Screening crystals that contain manganese for a target shear modulus

The question is which of 15 crystals that contain manganese has a shear modulus of 21.5 GPa, within 3.0 GPa. The shear modulus is calculated with MACE-MPA-0 in MACE 0.3.16, one candidate at a time. Here are the volumes per atom of the candidates, taken from calculations done before:

```
candidate,volume per atom (Å³)
MnSbO3 (R3m),13.268
MnNi2Pt (Cmmm),12.984
Mn2Fe3Ni5 (P2/m),11.578
Mn3Fe5 (Cmm2),11.194
MnRuP2 (Pmc2_1),12.371
V2MnCoP2 (R3m),13.235
K2MnPI (Ima2),33.209
Mn2CoNi2 (I4mm),10.953
MnGaNi2 (Heusler),12.313
NdMn6Si5Ge (P6mm),13.822
Mn2AlGaSn2 (P4mm),17.837
VMnP2 (Pmn2_1),12.664
Mg3MnZn2O6 (P3m1),12.518
Sc3Mn3Sn2 (P-6m2),19.374
Mn3Ni4Pd (Cmmm),12.645
```

What helps in picking candidates is that, for crystals that contain manganese, earlier results mostly pair a larger volume per atom with a lower shear modulus.

First up is V2MnCoP2, with a shear modulus of 52.3 GPa. That is too high, so the next candidate should have a larger volume per atom: Sc3Mn3Sn2, with 19.374 Å³. It gives 22.4 GPa. So this crystal is the one, found after two runs.